## Screening silicon vacancies in crystals that contain carbon for a given defect formation energy

Using the unnamed code with PBEsol, the defect formation energy is calculated for candidates from 11 silicon vacancies in crystals that contain carbon, one at a time, until one reaches 1.93 eV within 0.20 eV.

The candidates and their maximum shift of a host atom, as obtained in earlier calculations, are tabulated below.

```
candidate   crystal structure                                      defect  max. shift of a host atom (Å)
Si4GeC2                   R3m  Si vacancy (site 4 of 8), cell of 41 atoms                            0.5
NbWSi2C4                 P3m1  Si vacancy (site 1 of 2), cell of 31 atoms                            0.2
Si4C                     C2/m  Si vacancy (site 2 of 4), cell of 29 atoms                            0.7
Si4GeC3                  Amm2  Si vacancy (next to 4 C), cell of 47 atoms                            0.4
Si7C                     C2/m  Si vacancy (site 1 of 7), cell of 31 atoms                            0.6
SiCO4                      P2  Si vacancy (site 2 of 2), cell of 35 atoms                            0.4
Si5GeSnC                   Cm  Si vacancy (site 4 of 5), cell of 31 atoms                            0.9
Si3C                     Imm2  Si vacancy (site 2 of 3), cell of 39 atoms                            0.4
WSiC2                  P6_3mc                Si vacancy, cell of 31 atoms                            0.3
Si4Ge3SnC2                 Cm  Si vacancy (site 3 of 4), cell of 29 atoms                            0.5
Nb2Si3C5                 Imm2  Si vacancy (site 2 of 2), cell of 29 atoms                            0.3
```

Among silicon vacancies in crystals that contain carbon, a larger maximum shift of a host atom has mostly gone with a lower defect formation energy in earlier results. This trend is used to choose which candidate to try.

The first candidate is the Si vacancy in Si4Ge3SnC2, whose defect formation energy comes out at 2.69 eV. Since the result is above the target, the Si vacancy in Si7C is chosen next for its larger maximum shift of a host atom of 0.6 Å. Its result is 1.92 eV. This is the crystal that was sought, and the search ends here.